For W3Mo (R-3m), the task is to tune the biaxial strain in the (11-20) plane until the density is 16.70 g/cm³, within 0.03 g/cm³. Each setting is calculated with EAM in LAMMPS. Only the settings 0, +1.2, +2.4 and +3.6 % are available for runs.

Our first calculation was done at 0 %. It gives 16.93 g/cm³. Our current value was too high. Physics helps here: stretching a crystal usually lowers its density. That fixes the side of the next setting, +2.4 %, and the run there gave 16.47 g/cm³. A straight line through the last two runs reaches the target at about +1.2 %. The nearest setting available is +1.2 %, and it gives 16.70 g/cm³. That meets the target of 16.70 g/cm³ within the tolerance, which ends the search after three runs.